Search for a target elastic constant C11 among crystals that contain bismuth

To find which of 11 crystals that contain bismuth reaches an elastic constant C11 of 76.9 GPa to within 5.0 GPa, candidates were calculated in turn using MACE-MPA-0 as implemented in MACE.

Earlier calculations give the formation energy for each candidate, as shown below.

| candidate | structure | formation energy (eV/atom) |
|---|---|---|
| NaHf2BiO6 | R3 | −2.849 |
| GaInBi2 | P3m1 | 0.028 |
| Bi2SbTe2S | P-3m1 | −0.096 |
| Tl2SnBiAsS6 | P3 | −0.334 |
| BaMg2Bi2 | P-3m1 | −0.614 |
| InBiSbAs | R3m | 0.064 |
| Cr3Fe3Bi2 | P-6m2 | 0.433 |
| AlNi3Bi | P-6m2 | −0.014 |
| LiCuBi2S6 | R3 | −0.188 |
| AlBiSbAs | R3m | 0.122 |
| InCuSnBi | P3m1 | 0.061 |

For crystals that contain bismuth, earlier calculations indicate that the elastic constant C11 is mostly lower where the formation energy is higher. The search made use of this.

Starting with InCuSnBi, the calculation gives an elastic constant C11 of 56.6 GPa. This is too low, so a crystal with a lower formation energy is taken next: LiCuBi2S6, with a formation energy of −0.188 eV/atom. It gives 79.9 GPa. This crystal is therefore the one that was sought, and the search ended there.